The search looks among 8 crystals that contain antimony for one with a maximum zone-centre phonon frequency without LO shift of 566.14 cm⁻¹, to within 10.00 cm⁻¹. Candidates are calculated one after the other with PET-MAD-S 1.6 in UPET.

The following values of mean nearest-neighbour distance come from earlier calculations on the candidates.

```
candidate,structure,mean nearest-neighbour distance (Å)
YAl3Sb4,Pmm2,2.732
Au2PbSb2,Cmcm,2.636
CuAuSnSb,P3m1,2.696
In4Sb2PN,R3m,2.510
AlBSbAs,Pmm2,2.283
PtSbAs,P2_13,2.578
Al5SbAs3P,R3m,2.456
B2SbAs,P3m1,2.125
```

In earlier results for crystals that contain antimony, mean nearest-neighbour distance and maximum zone-centre phonon frequency without LO shift have mostly moved in opposite directions, a larger mean nearest-neighbour distance going with a lower maximum zone-centre phonon frequency without LO shift. This helps decide which candidate to try.

Starting with In4Sb2PN, the maximum zone-centre phonon frequency without LO shift comes out at 514.83 cm⁻¹. Since the value is too low, the search turns to a smaller mean nearest-neighbour distance, choosing Al5SbAs3P (2.456 Å). It gives 433.95 cm⁻¹. The result for Al5SbAs3P does not follow the rule of thumb and lies further from the target. Other factors besides the mean nearest-neighbour distance play a part, and the search goes on. To bring the value up, a crystal with a smaller mean nearest-neighbour distance is chosen: AlBSbAs, at 2.283 Å. It gives 564.31 cm⁻¹. This is the crystal the search was looking for, found after three runs.